# NaLaZr2O6 (P4/mmm) and the pressure needed for a target band gap

This search asks which pressure gives NaLaZr2O6 (P4/mmm) a band gap of 5.006 eV, to within 0.004 eV. Each step is an HSE06@PBE calculation in GPAW. All calculations start from crystal structures that PBE has already relaxed. We can compute the crystal only at 0, 2, 4 and 6 GPa.

At 0 GPa, the calculation returns 4.975 eV. The search starts at an extreme setting, and the value there is too low. That leaves only one direction to go. Setting 2 GPa comes next and yields 5.006 eV. The value falls inside the tolerance around the target, which ends the search after two runs.